# Which of the crystals of space group F-43m has the wanted minimum direct gap

The search covers 10 crystals of space group F-43m. Goal: a minimum direct gap of 4.8 eV, within 0.1 eV. Each candidate is run separately with PBEsol in VASP. These calculations used structures already relaxed with PBE.

Already at hand is the mean atomic mass of every candidate:

\begin{tabular}{lr}
\hline
candidate & mean atomic mass (u) \\
\hline
KSrTiBiO6 & 48.0 \\
SrCaZrTiO6 & 36.3 \\
SrCaHfTiO6 & 45.0 \\
SnSiO4 & 35.1 \\
KSrZrBiO6 & 52.3 \\
HfSiO4 & 45.1 \\
CsKTeCl6 & 56.9 \\
CsLiCrO4 & 36.5 \\
KSrHfBiO6 & 61.0 \\
RbNaTiF6 & 30.0 \\
\hline
\end{tabular}

Earlier results for crystals of space group F-43m show that a higher mean atomic mass mostly goes with a smaller minimum direct gap. This guides the choice.

First up: SrCaZrTiO6. Result: 2.3 eV.

Too low. A crystal with a lower mean atomic mass comes next: RbNaTiF6, at 30.0 u. It gives 4.8 eV.

Done in two runs: this crystal is the one that was looked for.